Among 11 crystals that contain chlorine, we look for a band gap of 4.4 eV, with a tolerance of 0.2 eV. The band gap is calculated with HSE06@PBE in GPAW 26.7.0, one crystal after another. The structures used here come from an earlier relaxation with PBEsol.

We already know the mean atomic mass of all candidates. It is listed here.

| candidate | mean atomic mass (u) |
|---|---|
| BaClF (P4/nmm) | 63.9 |
| Li4BrCl3 (Pm-3m) | 26.8 |
| Cs2SnBr3Cl3 (Fmm2) | 81.2 |
| CsRbAl2BrCl5 (Imm2) | 52.9 |
| NaSr2ClO6 (Fm-3m) | 33.0 |
| BaCdC2S2N2Cl2 (Pm) | 43.7 |
| Cs2Ge2Br3Cl3 (P-4m2) | 75.7 |
| LiInCl4 (R-3m) | 43.9 |
| RbSnCl3 (P2_1/m) | 62.1 |
| NaLiB2Cl8 (Amm2) | 27.9 |
| CsAuCl3 (I4/mmm) | 87.2 |

In earlier results for crystals that contain chlorine, a higher mean atomic mass usually came with a smaller band gap. The search makes use of this. The search begins with NaSr2ClO6. Its calculated band gap is 3.2 eV. This is too low, so we go to a crystal with a lower mean atomic mass: Li4BrCl3, whose mean atomic mass is 26.8 u. It gives 7.4 eV. From the last two results, a linear estimate suggests a mean atomic mass of about 31.2 u. We take NaLiB2Cl8, the nearest remaining crystal at 27.9 u, and get 6.9 eV. The search ends here without a match. Going by the results so far and the rule that guided the search, the crystal we want should have a mean atomic mass between 27.9 u and 33.0 u, but none of the candidates we have not yet tried falls in that range. The closest result was that of NaSr2ClO6, at 3.2 eV.